At what strain along [1-100] under uniaxial stress does the transverse strain of AlGa2AsP2 (P3m1) reach 0.33 %, within 0.05 %? We answer this with PBEsol calculations in VASP. The settings open to us are limited to -2, -1, +1 and +2 %.

Starting at +1 %, we obtain -0.23 %.

A crystal that is stretched in one direction usually shrinks across it, as is well established. With the value too low, the search moves to -2 % and obtains 0.49 %.

The last two points, joined by a straight line, meet the target at about -1.3 %. We used -1 %, the nearest setting, which gives 0.24 %.

The search ends without a match. The results for -2 % and -1 %, which are neighbours, bracket 0.33 %, yet both fall outside the tolerance. -1 % comes closest with 0.24 %. Linear interpolation puts the target at about -1.4 %.